One at a time, 9 crystals that contain titanium are calculated with HSE06 in VASP until one has a Debye temperature of 615.28 K, within 9.00 K.

Earlier calculations give the volume per atom of each candidate, as listed below.

```
candidate         structure  volume per atom (Å³)
SrTiO3     cubic perovskite                 11.84
Ba2ZrTiO6              P4mm                 13.84
Ba2HfTiO6              P4mm                 13.62
TiIrSb         half-Heusler                 18.97
Ba2ZrTiO6             Fm-3m                 13.59
Ba2TiSnO6              P4mm                 13.46
Ba2TiPbO6             Fm-3m                 13.96
TiO2                  Fd-3m                 23.98
Sr2TiSnO6             Fm-3m                 12.60
```

Earlier results suggest a rule for crystals that contain titanium. Those with a larger volume per atom mostly show a lower Debye temperature, and the next candidate is picked accordingly. For SrTiO3, the first candidate, the Debye temperature is 712.27 K. Above the target, so the search moves to a larger volume per atom. Ba2TiPbO6, with 13.96 Å³, gives 480.57 K. On a linear estimate the target needs a volume per atom of about 12.73 Å³. Among the remaining candidates, Sr2TiSnO6 is closest at 12.60 Å³. Its result is 612.28 K. The crystal matches the target of 615.28 K, so no further crystals need checking.